Here 12 crystals that contain bromine are checked one at a time for a volume per atom of 31.88 Å³, to within 0.80 Å³, using r2SCAN+D3(BJ) in GPAW. Already known for all candidates is the mean atomic mass, listed below.

\begin{tabular}{lr}
\hline
candidate & mean atomic mass (u) \\
\hline
CsSnI2Br (P4/mmm) & 117.1 \\
KBr (rock salt) & 59.5 \\
Ca2H2BrCl (P4mm) & 32.9 \\
HgBr2 (Cmc2\_1) & 120.1 \\
Ca2BrCl3 (P3m1) & 44.4 \\
PBr3 (P6\_3) & 67.7 \\
Be4I5Br3 (P1) & 75.9 \\
K2CaH2Br2 (P4/mmm) & 40.0 \\
SnBiBr (P3m1) & 135.9 \\
LiCuBr2 (P-4m2) & 57.6 \\
NaAgBr2 (P4/mmm) & 72.7 \\
TeBr2 (rutile) & 95.8 \\
\hline
\end{tabular}

We can use a trend seen before in crystals that contain bromine: a higher mean atomic mass mostly comes with a larger volume per atom. It points to the next candidate. First up is TeBr2, with a volume per atom of 42.14 Å³. That is above the target. A crystal with a lower mean atomic mass should help, so Ca2BrCl3 (44.4 u) is next, giving 28.62 Å³. The linear estimate is a mean atomic mass of about 56.8 u. LiCuBr2, whose mean atomic mass is 57.6 u, comes nearest and gives 22.33 Å³. With LiCuBr2 the result moved further from the target, so the mean atomic mass is only a rough guide. We continue. Since the result is too low, we turn to Be4I5Br3, which has a higher mean atomic mass (75.9 u). It gives 32.14 Å³. The search ends with Be4I5Br3, at 32.14 Å³, after four runs.